From a set of 13 crystals with the rock-salt structure, a crystal with a volume per atom of 14.18 Å³ is sought, with a tolerance of 1.00 Å³. The volume per atom is computed for one candidate at a time using revPBE+D4 in VASP. The table below gives the known mean atomic mass of every candidate.

| candidate | mean atomic mass (u) |
|---|---|
| CdSe | 95.69 |
| PbTe | 167.40 |
| PbSe | 143.09 |
| WC | 97.93 |
| BiTe | 168.29 |
| SrO | 51.81 |
| GaN | 41.87 |
| KBr | 59.50 |
| ZrB | 51.02 |
| MgO | 20.15 |
| HfC | 95.25 |
| PbS | 119.63 |
| NaH | 12.00 |

For crystals with the rock-salt structure, previous results indicate that the volume per atom is mostly larger where the mean atomic mass is higher. The next candidate is chosen on this basis.

The first calculation is carried out for CdSe and yields a volume per atom of 22.58 Å³.

This is too high, so a crystal with a lower mean atomic mass is chosen next: SrO, with a mean atomic mass of 51.81 u. It gives 17.50 Å³.

On a linear estimate from the last two results, the target corresponds to a mean atomic mass of about 23.13 u. The candidate nearest to this is MgO, at 20.15 u, and the calculation gives 9.36 Å³.

From the last two results, a linear estimate indicates a mean atomic mass of approximately 38.90 u. The next candidate is therefore GaN (41.87 u), with the result 9.26 Å³.

Against the expected trend, GaN lies further from the target than before. The mean atomic mass evidently does not determine the result alone, and the search proceeds. As the result is too low, a candidate with a higher mean atomic mass is taken next. For ZrB (51.02 u), the calculation gives 14.37 Å³.

With this result the search is complete after five runs. The crystal matches 14.18 Å³ within the tolerance.